Finding a target formation energy among crystals of space group Fm-3m

Using MACE 0.3.16 with MACE-MPA-0, we calculate the formation energy of 10 crystals of space group Fm-3m one at a time, until one reaches -2.172 eV/atom within 0.100 eV/atom. The table below summarizes the mean nearest-neighbour distance of each candidate, taken from earlier calculations.

\begin{tabular}{lr}
\hline
candidate & mean nearest-neighbour distance (Å) \\
\hline
SrTi2PbO6 & 2.144 \\
MgGe2TeO6 & 2.098 \\
ScPb2SbO6 & 2.191 \\
Ba2LuRuO6 & 2.201 \\
FeNi6Pt & 2.554 \\
Na3Sb & 3.243 \\
Ca2SbPO6 & 1.996 \\
V3Cr & 2.553 \\
K2TaRuO6 & 2.148 \\
Mg2ZrTiO6 & 2.121 \\
\hline
\end{tabular}

To choose among the candidates, we use a trend seen in earlier results for crystals of space group Fm-3m: those with a larger mean nearest-neighbour distance mostly show a higher formation energy.

The first candidate is V3Cr, and its formation energy comes out as -0.037 eV/atom. This is too high, so we turn to a crystal with a smaller mean nearest-neighbour distance: Ca2SbPO6, whose mean nearest-neighbour distance is 1.996 Å. It gives -2.137 eV/atom. The result lies within the tolerance, which makes this the crystal sought. No further candidates need to be checked.